**A target ionisation energy among films that contain titanium**

We search 12 films that contain titanium for an ionisation energy of 4.6 eV, within 0.1 eV, running WC in SIESTA for one candidate at a time. Before these calculations, the structures were relaxed with PBEsol. The table below lists the band gap for each candidate, taken from earlier calculations.

\begin{tabular}{lrrr}
\hline
candidate & crystal structure & film & band gap (eV) \\
\hline
TiO2(001) & Pnma & 4.5 Å & 2.2 \\
TiPdSi2(010) & Pmc2\_1 & 4.8 Å & 0.2 \\
TiCu4S4(001) & I-42m & 5.2 Å & 0.7 \\
HfTiO4(100) & C2/m & 10.0 Å & 2.0 \\
TiGeO4(010) & Cmmm & 9.6 Å & 0.7 \\
ZrTiO4(010) & P2\_1/m & 5.4 Å & 3.4 \\
Ti2N2O(010) & Cmc2\_1 & 12.0 Å & 2.1 \\
TiRhAs(110) & – & 8 Å, As at the surface & 0.2 \\
TiZnO3(0001) & R-3 & 9.2 Å & 3.2 \\
Sr2TiO4(001) & I4/mmm & 6.3 Å & 1.8 \\
TiCrO4(100) & Pmn2\_1 & 5.8 Å & 0.3 \\
TiPdSi(110) & half-Heusler & 10.3 Å & 0.2 \\
\hline
\end{tabular}

Earlier results for films that contain titanium show that those with a larger band gap mostly have a higher ionisation energy. We use this to guide the choice.

1. The first candidate is HfTiO4(100), with an ionisation energy of 5.8 eV.
2. That result is too high, so a crystal with a smaller band gap comes next: TiGeO4(010), whose band gap is 0.7 eV. It gives 7.4 eV.
3. TiGeO4(010) does not follow the rule of thumb: its result lies further from the target. Other things besides the band gap matter, and the search continues. With the value too high, the next candidate is TiPdSi2(010), with a smaller band gap (0.2 eV). It yields 4.6 eV.

The result is close enough to 4.6 eV, so we have found the crystal we were after.